## Finding the share of Se replaced by S that gives MoSe2 (single layer) the band gap I want

The aim is to locate the share of Se replaced by S for which the band gap of MoSe2 (single layer) comes to 1.980 eV within 0.010 eV, using HSE06 in VASP. The geometries used here come from an earlier relaxation with PBE. The choice is restricted to 0, 33.3, 66.7, 83.3 and 100 %, since those are the only settings at which runs can be made.

The first run, at 0 %, gives 1.910 eV. The first run used the setting at the very end of the range, and its result was too low, so the search continued with the settings on the only side left, beginning with 33.3 %. It gave 1.983 eV. The result is within the tolerance, which ends the search after two runs.